**Finding the strain along [100] under uniaxial stress that gives BiI (C2/m) a chosen minimum direct gap**

For BiI (C2/m), we look for the strain along [100] under uniaxial stress that gives a minimum direct gap of 0.487 eV, to within 0.005 eV. Each run is an LDA calculation in CP2K. The choice is restricted to 0, +1, +2 and +3 %, since these are the only settings at which a run can be made.

The search opens with a run at +1 %, which gives 0.455 eV. Too low, then. One point says nothing about direction, so we add a run at +2 % and obtain 0.485 eV. This meets the tolerance, and no further runs are needed.